**Which of the crystals of space group R-3m has the basal-plane lattice thermal conductivity at 300 K I need**

I looked for a crystal among 10 crystals of space group R-3m with a basal-plane lattice thermal conductivity at 300 K of 2.59 W/(m K), give or take 0.40 W/(m K). Each candidate was calculated in turn with PET-OMat-S in UPET. This table gives the mean atomic mass of each candidate, known before the search.

| candidate | mean atomic mass (u) |
|---|---|
| BP | 20.89 |
| NaBiTe2 | 121.79 |
| Al2CO | 20.49 |
| NaLaSe2 | 79.96 |
| RbLaSe2 | 95.58 |
| MgPbSe2 | 97.36 |
| KLaTe2 | 108.30 |
| KLaSe2 | 83.99 |
| KScO2 | 29.01 |
| InTlS2 | 95.83 |

Among crystals of space group R-3m, a higher mean atomic mass has mostly gone with a lower basal-plane lattice thermal conductivity at 300 K in earlier results, so I let that guide which candidate to try.

The first candidate is BP, and its basal-plane lattice thermal conductivity at 300 K comes out as 377.02 W/(m K). Above the target, so I went to a higher mean atomic mass. NaBiTe2 (121.79 u) gives 1.01 W/(m K). To bring the value up I chose KLaTe2, with a lower mean atomic mass (108.30 u). It gives 2.48 W/(m K). That matches the target of 2.59 W/(m K) within the tolerance, so this crystal is the one, found after three runs.